## Crystals of space group P4/mmm that contain oxygen screened by Young's modulus

Which of 10 crystals of space group P4/mmm that contain oxygen had a Young's modulus of 50.97 GPa, to within 2.00 GPa, was determined by calculating one candidate at a time with MACE-MPA-0 in MACE.

Earlier calculations had already given the formation energy of every candidate. These values were as follows.

| candidate | formation energy (eV/atom) |
|---|---|
| Sr2TiPbO6 | -2.49 |
| KLaHf2O6 | -3.45 |
| Sr2TiSnO6 | -2.81 |
| LiLaSn2O6 | -2.19 |
| Ca2TiSnO6 | -2.72 |
| Sr2AlBiO6 | -2.32 |
| KLaSn2O6 | -2.27 |
| Ba2TiSnO6 | -2.77 |
| Ti2SnPbO6 | -2.39 |
| YCd4SbS2O2 | -0.85 |

Earlier results for crystals of space group P4/mmm that contain oxygen had shown that those with a higher formation energy mostly had a lower Young's modulus. This guided the choice of candidates. The first candidate was Sr2TiSnO6, with a Young's modulus of 231.99 GPa. This was too high, so a crystal with a higher formation energy came next: LiLaSn2O6, with -2.19 eV/atom. It gave 187.08 GPa. The result exceeded the target, and YCd4SbS2O2, whose formation energy was -0.85 eV/atom, was chosen for its higher formation energy. It gave 52.27 GPa. With this result, the crystal that had been sought was found after three runs.